Comparing lead-doped crystals against a target substitution energy

Which of 17 lead-doped crystals has a substitution energy of 6.560 eV, within 0.300 eV? The substitution energy is calculated for one candidate at a time, with r2SCAN in VASP.

Earlier calculations give the distance to the site's neighbours for every candidate, as shown in the table.

| candidate | crystal structure | defect | mean distance to neighbours (Å) |
|---|---|---|---|
| La2BiO2 | I4/mmm | Pb-doped, cell of 25 atoms | 3.9370 |
| AuSb2 | Pa-3 | Pb-doped, cell of 24 atoms | 2.8966 |
| AlInAsP | Pm | Pb-doped, cell of 24 atoms | 2.7172 |
| Nb6AlGa | Pm-3 | Pb-doped, cell of 32 atoms | 2.9874 |
| ZrHfN2 | R-3m | Pb-doped, cell of 28 atoms | 2.4855 |
| SnSbPS6 | R3 | Pb-doped, cell of 36 atoms | 2.8841 |
| Ca3Rh4Sn13 | Pm-3n | Pb-doped, cell of 40 atoms | 3.3955 |
| TaB2 | P6/mmm | Pb-doped, cell of 24 atoms | 2.5821 |
| GaAgTe2 | I-42d | Pb-doped, cell of 32 atoms | 3.0965 |
| AlGaInAs3 | Pm | Pb-doped, cell of 24 atoms | 2.7622 |
| Ga2Ag2TeSe3 | Fmm2 | Pb-doped, cell of 32 atoms | 2.9734 |
| CaPd2Ge2 | I4/mmm | Pb-doped, cell of 25 atoms | 2.7762 |
| LaYAl2O6 | R32 | Pb-doped, cell of 40 atoms | 2.2250 |
| GaIn3P4 | P-43m | Pb-doped, cell of 32 atoms | 2.7141 |
| Ba4Bi3 | I-43d | Pb-doped, cell of 28 atoms | 3.8120 |
| Al4As3P | P-43m | Pb-doped, cell of 32 atoms | 2.7445 |
| Ga3AlN4 | P-43m | Pb-doped, cell of 32 atoms | 2.2521 |

For lead-doped crystals, earlier results suggest that the distance to the site's neighbours and the substitution energy tend to move in opposite directions. Candidates with a larger distance to the site's neighbours are therefore expected to have a lower substitution energy. Calculating Pb-doped AuSb2 first gives a substitution energy of 0.012 eV. Too low. A smaller distance to the site's neighbours should help, so Pb-doped LaYAl2O6 (2.2250 Å) comes next and yields 9.451 eV. A linear estimate from the last two results places the target near a distance to the site's neighbours of 2.4307 Å. The closest remaining candidate is Pb-doped ZrHfN2 (2.4855 Å), which yields 6.709 eV. This crystal meets the target within the tolerance, which ends the search after three runs.